# Tuning the mean nearest-neighbour distance of Ag2SnPbO4 (P-6m2) by pressure

For Ag2SnPbO4 (P-6m2), the mean nearest-neighbour distance should reach 2.120 Å, give or take 0.003 Å. The setting varied is the pressure, and each run uses r2SCAN in VASP. Runs are available only at the following settings: 0, 3, 6, 9 and 12 GPa.

At 3 GPa, the starting point, the result is 2.150 Å.

At this point the value is too high. We know that pressure usually brings the atoms closer together. Following that, the next choice is 9 GPa, and the result is 2.119 Å.

That is within the tolerance of the target, so the search ends after two runs in total.

By interpolation between the runs, 2.120 Å exactly corresponds to about 8.81 GPa.